The aim is to find the strain along [0001] under uniaxial stress for which RbNaCO3 (P3m1) has a volume per atom of 15.730 Å³, with a tolerance of 0.008 Å³. Each run is a calculation with PET-OMAD-S in UPET. Keep in mind that runs exist for -1.5, -1, -0.5 and 0 % only.

A first calculation at 0 % yields 15.785 Å³. Given that the value is too high and that stretching a crystal usually gives it more volume, the appropriate next setting is -1 %. It yields 15.671 Å³. Drawing a straight line through the last two results, we expect the target at about -0.48 %. The run at -0.5 %, the nearest setting we can use, gives 15.727 Å³. This meets the target within the tolerance. In total the search took three runs.